Dependence of the in-plane stress of SrTiO3 (I4/mcm) on biaxial strain in the (001) plane

We determine the biaxial strain in the (001) plane at which the in-plane stress of SrTiO3 (I4/mcm) reaches 3.71 GPa, within 0.50 GPa, using PBEsol calculations in VASP 6.6.1. Calculations are available only at -1.5, -0.75, +0.75 and +1.5 %.

Starting at −1.5 %, we obtain −5.14 GPa. It is known that more stretching needs more tensile stress. As the result was too low, the search moved to +0.75 % and obtained 2.43 GPa.

The last step went the right way, yet not far enough. A further run at +1.5 % gives 4.82 GPa. The search ends unsuccessfully: +0.75 % and +1.5 % are neighbours whose results enclose 3.71 GPa, yet both miss the tolerance. Interpolating linearly gives about +1.15 %. Of the two, +1.5 % is closer, at 4.82 GPa.